Aim of this experiment: find the biaxial strain in the (010) plane that brings the band gap of TiO2 (Pbcn) to 3.257 eV (tolerance 0.008 eV). Method: mBJ, as implemented in VASP 6.6.1. Structural relaxation was done beforehand, with PBE. For this question, only the settings -3, -1.5, 0 and +1.5 % are open to us in the runs.

We start at 0 % and obtain 3.394 eV. The value is above the target. A single run does not show the direction, so we try -3 % next and obtain 3.415 eV. The last step took us further from the target. Going to the other side, at +1.5 %, gives 3.252 eV. With this, the target of 3.257 eV is met within the tolerance, and the search stops.